## A target volume per atom among crystals of space group P3m1

The question now is which of 13 crystals of space group P3m1 has a volume per atom of 13.239 Å³, to within 0.900 Å³. I calculate the volume per atom with PET-OMat-S in UPET, one candidate at a time.

For every candidate the mean atomic mass is known in advance, as the following table shows.

```
candidate   mean atomic mass (u)
In4SbN3                    77.88
BeCd2SeS2                  62.82
Mg2TeS                     52.07
AlIn7Sb5P3                 95.78
LuYO3                      62.37
SiGeSn2Pb2                125.42
YGa2N3                     45.06
ScAlGa2N4                  33.43
YTiO3                      36.95
NbGe2Pb2C                 110.76
VGaC2                      36.17
CdSnSb2                   118.66
Cu5Au4Sn3                 121.81
```

I rely on a pattern seen earlier for crystals of space group P3m1: those with a higher mean atomic mass mostly show a larger volume per atom.

1. Starting with BeCd2SeS2, I get 23.197 Å³.
2. Since the value lies above the target, I choose a crystal with a lower mean atomic mass. This is ScAlGa2N4 (33.43 u), which gives 12.181 Å³.
3. A linear estimate from the last two runs gives a mean atomic mass of about 36.25 u. The closest candidate still available is VGaC2, at 36.17 u, and it comes out at 12.221 Å³.
4. The value falls short, so I look for a higher mean atomic mass and pick YTiO3, at 36.95 u. Its result is 12.089 Å³.
5. With YTiO3 the value went the wrong way, contrary to the rule of thumb. Clearly the mean atomic mass does not decide everything, and the search continues. Since the value lies below the target, I choose a crystal with a higher mean atomic mass. This is YGa2N3 (45.06 u), which gives 13.916 Å³.

This is near enough to 13.239 Å³, and I take this crystal as the one sought.